We want to find the biaxial strain in the (0001) plane at which Ga2In3P5 (R3m) has a density of 4.79 g/cm³, allowing a tolerance of 0.02 g/cm³. The calculations use LDA in CP2K 2026.2. The calculations are restricted to the following settings: -4.5, -3, -1.5 and 0 %.

A first calculation at 0 % gives a value of 4.65 g/cm³. Because stretching a crystal usually lowers its density, a result that is too low tells us which side of the range to try next. We therefore choose -1.5 % and obtain 4.75 g/cm³. The last step went the right way but not far enough, so the next run is at -3 %, further on. It gives 4.86 g/cm³. The target of 4.79 g/cm³ lies between the results for -3 % and -1.5 %. These are neighbouring settings, and neither is within the tolerance, so the search stops without a match. Of the two, -1.5 % is closer, at 4.75 g/cm³. Drawing a straight line between the results, the target would be reached at about -2.0 %.